Finding the pressure that gives MnFe2Ni9 (Cmmm) a chosen lattice parameter b

For MnFe2Ni9 (Cmmm), the aim is a lattice parameter b of 15.0463 Å, within 0.0100 Å. The pressure is varied, and each setting is calculated with MACE-MPA-0 in MACE. No settings other than 0, 3, 6 and 9 GPa can be run.

At 0 GPa, the first calculation gives 15.0798 Å. The value so far is too high. It is known that pressure usually shortens the lattice parameters. The next run therefore uses 6 GPa, which gives 14.9455 Å.

The results at 0 GPa and 6 GPa bracket the target. A run at 3 GPa, which lies between them, gives 15.0100 Å. No available setting meets the target of 15.0463 Å. The results for 0 GPa and 3 GPa lie on either side of it. 0 GPa comes closest, at 15.0798 Å. Linear interpolation places the target near 1.4 GPa.